## Crystals that contain iodine with a given density

The search seeks, among 16 crystals that contain iodine, one with a density of 5.04 g/cm³ to within 0.10 g/cm³, calculating each candidate in turn with PET-MAD-S 1.6 in UPET. The mean atomic mass of each candidate is already known:

| candidate | mean atomic mass (u) |
|---|---|
| LiI (rock salt) | 67 |
| Na2PdI2Br4 (I4/mmm) | 81 |
| RbCdH2I3O (Cc) | 75 |
| Pb2SbI (P4/mmm) | 166 |
| Mg2AlTlI8 (Cmmm) | 108 |
| Sr2IBrCl2 (R3m) | 75 |
| SnPI (Cm) | 92 |
| K3SI (R3) | 55 |
| NaAg3I4 (P-43m) | 107 |
| K6I3N (Fm-3m) | 63 |
| Ta2Se8I (I422) | 102 |
| CsSnPbI5 (Fmmm) | 137 |
| Sr2IN (R-3m) | 79 |
| Ba2SbI (P4/mmm) | 131 |
| K2PbIF6 (Fm-3m) | 53 |
| ScV2IN2 (P-6m2) | 50 |

In earlier results for crystals that contain iodine, those with a higher mean atomic mass mostly showed a higher density. Candidates are chosen with this in mind. LiI is taken first and gives 4.14 g/cm³. Since the value is too low, SnPI follows, with its higher mean atomic mass of 92 u. The result is 4.79 g/cm³. From the last two results, a linear estimate gives a mean atomic mass of about 102 u. The closest candidate left is Ta2Se8I (102 u), which gives 6.08 g/cm³. No untried candidate has a mean atomic mass between 92 u and 102 u, the interval in which the sought crystal is expected to lie according to the results so far and the rule guiding the search. The search therefore closed with SnPI as the closest case, at 4.79 g/cm³.